At what biaxial strain in its plane does the density of states near the Fermi level of GeTeSe (single layer) come to 0.66 states/eV per atom, within 0.01 states/eV per atom? This is answered by calculations with PBEsol+SOC, carried out in VASP. The data set contains runs for -1, -0.5, 0, +0.5 and +1 %, and for no other settings.

The first setting tried is 0 %, and the result is 0.62 states/eV per atom. The value is below the target, and a single run does not show the direction to take. A second run at -0.5 % gives 0.65 states/eV per atom. That lies close enough to the target of 0.66 states/eV per atom, so no further runs are needed.